Which of these 12 crystals that contain ruthenium comes to a density of states near the Fermi level of 0.684 states/eV per atom, within 0.020 states/eV per atom? Each is calculated in turn with HSE06 using the unnamed plane-wave code. The geometries come from an earlier relaxation with r2SCAN. Below, the mean atomic mass is listed for each candidate. These values are already known.

| candidate | mean atomic mass (u) |
|---|---|
| AlGaRu2 (P4/mmm) | 74.71 |
| Nb7Ru (I4/mmm) | 93.93 |
| Al3Ru4Mo (I4/mmm) | 72.65 |
| HfTaNbRu3 (P4mm) | 125.93 |
| TaRu3Si2 (P4/mmm) | 90.05 |
| Ru4W (I4/m) | 117.62 |
| AlRu7 (Fm-3m) | 91.81 |
| RuO3 (P6_322) | 37.27 |
| Al3PtRu2 (Cmmm) | 79.69 |
| NbRu3Si2 (P4/mmm) | 75.38 |
| Al2RhRu (Heusler) | 64.49 |
| Al2CuRu (Cmme) | 54.64 |

Previous work on crystals that contain ruthenium shows that their mean atomic masses and densities of states near the Fermi level mostly increase together, which guides the selection.

1. The calculation for Al3Ru4Mo, the first candidate, gives 0.235 states/eV per atom.
2. The result is below the target. We turn to Ru4W, whose mean atomic mass is higher at 117.62 u, and obtain 0.785 states/eV per atom.
3. Since the value exceeds the target, Nb7Ru follows, with a lower mean atomic mass of 93.93 u. It yields 0.700 states/eV per atom.

With a value this close to the target of 0.684 states/eV per atom, this crystal is the answer, found after three runs.